We ask at which biaxial strain in its plane the ionisation energy of BiSbTe3 (single layer) reaches 5.177 eV, within 0.006 eV, and answer this with calculations using PBEsol in VASP 6.6.1. We restrict the runs to -1, -0.5, 0, +0.5 and +1 %, and no intermediate settings are computed.

We begin at 0 % and obtain 5.147 eV. This is too low, and a single run does not show which way to go, so a second run follows at +0.5 %. It gives 5.174 eV. The value now falls within the tolerance, which ends the search after two runs.